### Searching among crystals of space group Cmcm for a wanted maximum zone-centre phonon frequency without LO shift

Out of 9 crystals of space group Cmcm, we look for a crystal whose maximum zone-centre phonon frequency without LO shift comes to 566 cm⁻¹, allowing 20 cm⁻¹. Its maximum zone-centre phonon frequency without LO shift is computed candidate by candidate with PET-OMat-S in UPET.

From earlier calculations, we know the mean nearest-neighbour distance of each candidate. The values are collected in the table below.

\begin{tabular}{lr}
\hline
candidate & mean nearest-neighbour distance (Å) \\
\hline
K4Bi3 & 3.43 \\
CsCu2Cl3 & 2.53 \\
MnFe2Co & 2.41 \\
CsCu2Br3 & 2.69 \\
CsCu2I3 & 2.88 \\
NiMoO4 & 1.82 \\
WSiGe & 2.65 \\
Fe3GeN & 2.01 \\
YbSi & 2.69 \\
\hline
\end{tabular}

The choice of candidates is guided by what earlier results show for crystals of space group Cmcm, namely that those with a larger mean nearest-neighbour distance mostly have a lower maximum zone-centre phonon frequency without LO shift.

The search begins with CsCu2Cl3, which yields 279 cm⁻¹.

Because the last value is too low, the next candidate should have a smaller mean nearest-neighbour distance. Fe3GeN, at 2.01 Å, is chosen and yields 580 cm⁻¹.

Because this result meets the target of 566 cm⁻¹ within the tolerance, this crystal is the one the search was after.